For MgGeP2 (I-42d), the share of P replaced by As is to be found at which the volume per atom comes to 21.490 Å³, with a tolerance of 0.100 Å³. The runs are done with LDA in CP2K. Runs may be carried out at 0, 25, 50, 75 and 100 %, and at no other settings.

First, 25 % is tried. This gives 22.052 Å³.

Too high a value is found, but one run does not show the direction. A second run at 0 % gives 21.453 Å³. Since the tolerance is satisfied, the search stops at this point, after two runs.